## Search over biaxial strain in the (001) plane for a chosen band gap of TaCrO4 (I4_1md)

Question: at which biaxial strain in the (001) plane does the band gap of TaCrO4 (I4_1md) reach 0.849 eV, within 0.004 eV? I answer it with PBEsol calculations in VASP. I can only run the calculations at 0, +1, +2 and +3 %.

I start at 0 %, which gives 0.878 eV.

With the first run at an end of the range and its value too high, only settings on one side remain. I tried +2 % and got 0.823 eV.

From a straight line through the last two runs the target should lie at about +1.1 %. At +1 %, the closest I can use, I get 0.850 eV.

That is within the tolerance, so I stop here after three runs.